Matching a chosen density of states near the Fermi level within a set of crystals that contain cobalt

This search goes through 10 crystals that contain cobalt looking for a density of states near the Fermi level of 1.237 states/eV per atom within 0.030 states/eV per atom. The density of states near the Fermi level of each candidate comes from a separate optB88-vdW calculation in SIESTA. The table below lists the mean nearest-neighbour distance of each candidate, taken from earlier calculations.

| candidate | structure | mean nearest-neighbour distance (Å) |
|---|---|---|
| Co2GeP | P-6m2 | 2.34 |
| CoNi | R-3m | 2.47 |
| FeCo3 | Cu3Au type | 2.50 |
| CoNiCu | Imm2 | 2.48 |
| Co3NiSi3Ge | Pm | 2.30 |
| Co2NiRu | P4/mmm | 2.54 |
| TiCo2Ni | P4/mmm | 2.54 |
| FeCo2Ni | P4/mmm | 2.49 |
| CoPt3 | Cu3Au type | 2.75 |
| CoNi2Sn | Heusler | 2.59 |

Earlier results for crystals that contain cobalt show that those with a larger mean nearest-neighbour distance mostly have a higher density of states near the Fermi level. This guides which candidate to try next.

First up is Co2NiRu. The calculation gives a density of states near the Fermi level of 1.463 states/eV per atom.

That is too high, so we move to a crystal with a smaller mean nearest-neighbour distance: CoNiCu, at 2.48 Å. It gives 1.229 states/eV per atom.

The result lies within the tolerance, which makes this crystal the answer.